**Selection of a crystal from crystals that contain tellurium by its mean nearest-neighbour distance**

A crystal with a mean nearest-neighbour distance of 2.618 Å, to within 0.010 Å, is to be found among 16 crystals that contain tellurium. Each candidate is calculated in turn with Stillinger-Weber in LAMMPS.

The candidates are listed below together with their known mean atomic mass.

```
candidate     structure  mean atomic mass (u)
Cd3TeSe2           P3m1                 103.8
Zn3Te2Se         C222_1                  88.4
CdHg2Te2Se         P3m1                 141.3
HgCdTe2           P-4m2                 142.1
CdHgTeSe         P222_1                 129.9
CdHg3Te2S2         Cmm2                 129.2
Cd5TeSe2S2        I-4m2                  91.2
Cd6TeS5              C2                  80.2
ZnHg5Te6           P31m                 152.8
Cd3Hg2Te4Se       I-4m2                 132.8
Cd8Te3Se4S         P3m1                 101.9
ZnCd3Te3Se         Amm2                 108.0
Cd4TeSe2S            P1                  95.9
Zn2Hg2TeSe2S        R3m                 106.2
Hg7Te5Se2            Cm                 157.1
Zn4TeSe2S          Pmm2                  72.4
```

Among crystals that contain tellurium, a higher mean atomic mass has mostly been found together with a larger mean nearest-neighbour distance in earlier results, and the selection was guided accordingly.

The search begins with Zn4TeSe2S, which gives 2.458 Å. A crystal with a higher mean atomic mass is required, as the last value is too low. ZnCd3Te3Se, whose mean atomic mass is 108.0 u, yields 2.637 Å. The straight line through the two latest results indicates a mean atomic mass of about 104.2 u. Among those left, Cd3TeSe2, at 103.8 u, is nearest. It yields 2.646 Å. Contrary to the rule of thumb, Cd3TeSe2 lies further from the target. The mean atomic mass alone therefore does not decide the result, and the search goes on. With the result too high, Cd5TeSe2S2 is taken next, as its mean atomic mass of 91.2 u is lower. It gives 2.599 Å. A straight line through the last two results puts the target at a mean atomic mass of about 96.3 u. Of the remaining candidates, Cd4TeSe2S comes closest with 95.9 u, and it gives 2.597 Å. For Cd4TeSe2S, the value moves away from the target, which shows that the mean atomic mass is not the only factor. The search is continued nonetheless. With the result too low, Cd8Te3Se4S is taken next, as its mean atomic mass of 101.9 u is higher. It gives 2.624 Å. The target 2.618 Å is thereby met, so this crystal was taken as the one looked for.